This memo tracks a search over 13 crystals that contain molybdenum. Target minimum direct gap: 1.428 eV, within 0.030 eV. Runs use WC in FLEUR, one crystal at a time. The input structures had already been relaxed using rev-vdW-DF2. Known mean atomic mass for all candidates:

```json
[
  {"candidate": "WMoSe4", "structure": "P-6m2", "mean atomic mass (u)": 99.3},
  {"candidate": "Mo2TeSe2S", "structure": "P3m1", "mean atomic mass (u)": 84.9},
  {"candidate": "Mo2Te3Se", "structure": "P-6m2", "mean atomic mass (u)": 108.9},
  {"candidate": "WMoS4", "structure": "Pmma", "mean atomic mass (u)": 68.0},
  {"candidate": "MoSeS", "structure": "P-6m2", "mean atomic mass (u)": 69.0},
  {"candidate": "WMoTe2S2", "structure": "P3m1", "mean atomic mass (u)": 99.9},
  {"candidate": "WMoS4", "structure": "P-3m1", "mean atomic mass (u)": 68.0},
  {"candidate": "WMoTe4", "structure": "P-6m2", "mean atomic mass (u)": 131.7},
  {"candidate": "WMoSe4", "structure": "P-3m1", "mean atomic mass (u)": 99.3},
  {"candidate": "WMoS4", "structure": "P-6m2", "mean atomic mass (u)": 68.0},
  {"candidate": "MoS2", "structure": "P6_3/mmc", "mean atomic mass (u)": 53.4},
  {"candidate": "WMoTe4", "structure": "P-3m1", "mean atomic mass (u)": 131.7},
  {"candidate": "MoSe2", "structure": "P6_3/mmc", "mean atomic mass (u)": 84.6}
]
```

In earlier results for crystals that contain molybdenum, mean atomic mass and minimum direct gap mostly move in opposite directions. A higher mean atomic mass points to a smaller minimum direct gap. The next candidate is picked on that basis.

We start with WMoSe4 (P-6m2). Result: 1.289 eV.

Too low. We choose MoSe2, with a lower mean atomic mass of 84.6 u. It gives 1.417 eV.

That matches the target of 1.428 eV. This is the crystal sought.